Tuning the density of MnFe3 (C2/m) through the biaxial strain in the (001) plane

To find where the density of MnFe3 (C2/m) equals 8.51 g/cm³ within 0.04 g/cm³, we vary the biaxial strain in the (001) plane and calculate each setting with PET-OMat-S in UPET 0.3.1. We compute this quantity only at -1, 0, +1 and +2 %.

A first calculation at 0 % gives 8.40 g/cm³. With the current value too low, we turn to -1 %, because stretching a crystal usually lowers its density. This run yields 8.58 g/cm³. The results for -1 % and 0 % enclose the target of 8.51 g/cm³, but the available settings do not allow a closer approach. The nearest result comes from -1 % and equals 8.58 g/cm³. Linear interpolation gives an estimate of about -0.6 % for the target.